Adjustment of share of Si replaced by Ge toward a set band gap for SiPbC2 (P3m1)

The target was a band gap of 1.261 eV for SiPbC2 (P3m1), within 0.030 eV, reached by varying the share of Si replaced by Ge. The calculations used HSE06@PBE in GPAW 26.7.0. All structures were taken from prior relaxations with PBE. Runs were possible only at 0, 33.3, 66.7 and 100 %.

The first run, at 100 %, gave 0.784 eV. Run 1, at the end of the range, fell short of the target. The search therefore continued on the one remaining side with 33.3 %, which gave 1.260 eV. The tolerance was met at this point, and the search for 1.261 eV was complete.